**Screening point defects in crystals that contain oxygen for a target substitution energy**

The goal is a substitution energy of -0.95 eV, within 0.20 eV, among 12 point defects in crystals that contain oxygen. The candidates are calculated one by one with MACE-MPA-0 in MACE.

From previous calculations we already know the change in volume per atom of each candidate. These values are listed here.

```
candidate  crystal structure                                                              defect  change in volume (%)
Hf3TiO8                P-43m                                           Y-doped, cell of 48 atoms                   1.7
BaTiO3                  P4mm                                           Y-doped, cell of 40 atoms                  -0.6
HfGeO4                I4_1/a                                           N-doped, cell of 24 atoms                   0.7
Sr3AlO                 Pm-3m                                          Cl-doped, cell of 40 atoms                   3.8
In2Si2O7                C2/m                                          Hg-doped, cell of 33 atoms                   1.8
LaLuO3                  P3m1                                          Sc-doped, cell of 30 atoms                  -0.2
LuCu2O4               I4_1/a                                          Cd-doped, cell of 28 atoms                   3.1
SrBi2O6                P-31m                                          Ge-doped, cell of 27 atoms                  -4.0
Mg2Pd3O8              P6_3mc                                          Ir-doped, cell of 26 atoms                   0.6
SnO2                P4_2/mnm  N-doped, −0.8% biaxial strain in the (001) plane, cell of 24 atoms                   0.2
LuScSi2O7                 C2                                          Cd-doped, cell of 44 atoms                   2.0
Sr2HfRuO6               C2/m                                          La-doped, cell of 40 atoms                   0.0
```

Since earlier results for point defects in crystals that contain oxygen show that those with a larger change in volume per atom mostly have a higher substitution energy, we let the change in volume per atom guide which candidate comes next.

The first candidate is Cd-doped LuCu2O4, and its substitution energy comes out as -0.10 eV. The target lies below this value. The next crystal should have a smaller change in volume per atom, and Hg-doped In2Si2O7, at 1.8 %, is chosen. Its result is 4.23 eV. For Hg-doped In2Si2O7 the result went away from the target despite its change in volume per atom, a reminder that the rule of thumb is only rough. The search continues. Because the result is too high, we choose Y-doped BaTiO3 next, whose change in volume per atom of -0.6 % is smaller. Its value is -1.08 eV. This crystal therefore fulfils the search, which ends after three runs.